**Tuning the minimum direct gap of SnS2 (CdI2 type) by number of layers**

Aim: the number of layers that brings the minimum direct gap of SnS2 (CdI2 type) to 1.953 eV, within 0.008 eV. Method: r2SCAN in the unnamed plane-wave code. The crystal structures were relaxed beforehand with rVV10. The protocol allows runs at 1, 2, 3 and 4 layers and at no other settings.

Run 1 is at 3 layers. It gives 1.922 eV. Too low so far. Since a single point does not tell me the direction, I run at 2 layers as well and obtain 1.953 eV. With this the target is met, and I close the search after two runs.